### Finding the pressure that gives CuAu (P4/mmm) a target entropy at 298 K

The task is to find the pressure at which CuAu (P4/mmm) has an entropy at 298 K of 38.3 J/(K·mol of atoms), within 0.2 J/(K·mol of atoms). Calculations with PBEsol in VASP 6.6.1 provide the answer. For this task, you pick your runs from 0, 3, 6, 9 and 12 GPa and from nothing else.

A first calculation at 9 GPa gives 37.6 J/(K·mol of atoms).

The result falls short of the target. A second run at 12 GPa shows the direction and gives 36.8 J/(K·mol of atoms).

The last two runs, joined by a straight line, suggest about 6.4 GPa. The closest available choice is 6 GPa, and it yields 38.4 J/(K·mol of atoms).

The value is within the tolerance, and the search ends after three runs.